Which of 11 crystals that contain nitrogen reaches an elastic constant C44 of 39.78 GPa, within 4.00 GPa, is settled by calculation. With MACE-MPA-0 in MACE, the candidates are treated one at a time.

We begin from the volume per atom of the candidates, available from earlier calculations and listed below.

\begin{tabular}{lrr}
\hline
candidate & structure & volume per atom (Å³) \\
\hline
TiMoN & I-4m2 & 12.201 \\
Al5P4N & R3m & 18.647 \\
AlGa2PN2 & P3m1 & 13.899 \\
Zn2AlPN4 & I-4 & 10.675 \\
Sc3AlN4 & R-3m & 10.748 \\
AlIn3As3N & P3m1 & 24.078 \\
Ti2Nb3N5 & R-3m & 10.351 \\
NbCrCN & P4/mmm & 9.972 \\
TiZnN2 & I-42d & 12.308 \\
Mn6ZnHgCN & P4/mmm & 12.126 \\
Ti2Cr2AlN3 & P6\_3mc & 10.418 \\
\hline
\end{tabular}

Within crystals that contain nitrogen, earlier results show a larger volume per atom mostly paired with a lower elastic constant C44, and this is what guides the choice here.

First we calculate Sc3AlN4, which gives 138.70 GPa.

This is too high, so the next candidate should have a larger volume per atom: Al5P4N, with a volume per atom of 18.647 Å³. It gives 38.32 GPa.

This crystal satisfies the search, which ends here after two runs.